Question: which of 16 crystals that contain mercury reaches a formation energy of -0.155 eV/atom, within 0.030 eV/atom? Candidates are taken one by one and calculated with LDA in CP2K. Here are the mean nearest-neighbour distances of all candidates, taken from earlier calculations.

| candidate | structure | mean nearest-neighbour distance (Å) |
|---|---|---|
| Hg6SeS5 | P3m1 | 2.5327 |
| MgCdHgS3 | P3m1 | 2.4822 |
| Ga5Hg | P-6m2 | 2.9119 |
| ZnHg3Te2Se2 | Pm | 2.6041 |
| Hg6Te2Se3S | P3m1 | 2.6365 |
| HgPbSeS | Pmm2 | 2.6280 |
| CdHgS2 | R3m | 2.5161 |
| Zr2CdHgS6 | R32 | 2.4719 |
| Hg6Sn2TeSe7 | Pm | 2.8067 |
| Mg3HgSe2S2 | P3m1 | 2.4938 |
| ZnHg3Te2Se2 | Cm | 2.5899 |
| Cd2Hg2SeS3 | P3m1 | 2.5322 |
| HgSnTeSe | Pm | 2.8430 |
| Cd2Hg2Te3Se | Pm | 2.7105 |
| ZnHg3Te2SeS | Cm | 2.5436 |
| Cd5HgS6 | P3m1 | 2.5134 |

In previous results for crystals that contain mercury, the formation energy is mostly higher when the mean nearest-neighbour distance is larger. That trend guides which candidate to try.

We start with ZnHg3Te2Se2 (Pm). Its formation energy comes out as -0.223 eV/atom. Since the value lies below the target, we take HgPbSeS, whose mean nearest-neighbour distance is larger at 2.6280 Å. Its result is -0.206 eV/atom. The result is too low. We move to a crystal with a larger mean nearest-neighbour distance, Hg6Te2Se3S (2.6365 Å), which gives -0.166 eV/atom. That is within tolerance: Hg6Te2Se3S gives -0.166 eV/atom. The search is finished after three runs.